For GeO2 (Cc), the biaxial strain in the (001) plane yielding a volume per atom of 17.27 Å³ to within 0.04 Å³ is sought. PBE calculations with VASP are used for this purpose. Only the settings -1.5, -0.75, 0, +0.75 and +1.5 % were accessible to the calculations.

The first run, at -0.75 %, gives 16.70 Å³. The current value was too low. Given that stretching a crystal usually gives it more volume, a run at +0.75 % was carried out, and 17.10 Å³ was found. The target is estimated at roughly +1.39 % by a straight line through the last two points. The calculation is performed at the nearest available setting, +1.5 %, giving 17.30 Å³. The result falls within the tolerance, and the search was terminated at this point.